Among 11 films that contain cadmium, which has an ionisation energy of 5.78 eV, within 0.09 eV? To find out, we calculated the ionisation energy of one candidate at a time with PBE in Quantum ESPRESSO. The following table lists the mean nearest-neighbour distance of each candidate, taken from earlier calculations.

| candidate | crystal structure | film | mean nearest-neighbour distance (Å) |
|---|---|---|---|
| Cd2As2O7(110) | C2/m | 16.7 Å | 1.824 |
| Cd5Te3Se2(010) | Cm | 4.6 Å | 2.671 |
| CdHg4Se5(100) | I-4m2 | 8.9 Å | 2.629 |
| CdSiO3(100) | C2/m | 6.7 Å | 1.767 |
| Cd5HgS6(010) | Cm | 6.3 Å | 2.513 |
| MgCd4Te5(100) | Imm2 | 4.7 Å | 2.777 |
| ZnCd2SeS2(11-20) | P3m1 | 6.2 Å | 2.430 |
| ZnCdTe2(11-20) | P3m1 | 4.5 Å | 2.652 |
| CdSiSbN(11-20) | P3m1 | 9.8 Å | 2.044 |
| CaCdAsCl(11-20) | P-6m2 | 7.0 Å | 2.646 |
| SrCdGeTe4(100) | P-42m | 4.2 Å | 2.775 |

Earlier results for films that contain cadmium show that those with a larger mean nearest-neighbour distance mostly have a lower ionisation energy. We use this to guide the choice of candidates.

We started with ZnCdTe2(11-20), which gives 5.61 eV. This is below the target, so we turned to Cd5HgS6(010), whose mean nearest-neighbour distance of 2.513 Å is smaller. Its result is 5.78 eV. The search is complete: this is the crystal being looked for.